Locating the biaxial strain in the (110) plane at which Ta4N5 (I4/m) attains a target mean nearest-neighbour distance

For Ta4N5 (I4/m), the biaxial strain in the (110) plane required for a mean nearest-neighbour distance of 2.1174 Å within 0.0010 Å is located by successive PBEsol runs in VASP 6.6.1. Calculations are available only at the following settings: -2, -1, 0, +1 and +2 %.

At -1 %, the initial calculation yields 2.0876 Å. The current value is too low. Since stretching a crystal usually moves its atoms apart, the next run uses +1 % and gives 2.1127 Å.

The change was in the right direction but insufficient. Continuing to +2 % gives 2.1199 Å. No available setting reproduces 2.1174 Å within the tolerance. The results for +1 % and +2 %, which are neighbours, lie on either side of it. Of the two, +2 % is closer, at 2.1199 Å. A linear estimate between them gives about +1.7 %.